Problem: at which pressure does the shortest interatomic distance of CdSe (wurtzite) reach 2.306 Å, to within 0.020 Å? We answer this with PBE calculations in the unnamed plane-wave code. Keep in mind that calculations are available only at -2, -1, 0, 18 and 45 GPa, so the answer has to be one of these settings.

The calculation at 0 GPa comes out at 2.682 Å. So far the result is too high. Recall that pressure usually brings the atoms closer together. Following that, we try 45 GPa next and obtain 2.309 Å. This meets the target of 2.306 Å within the tolerance, so no further runs are needed.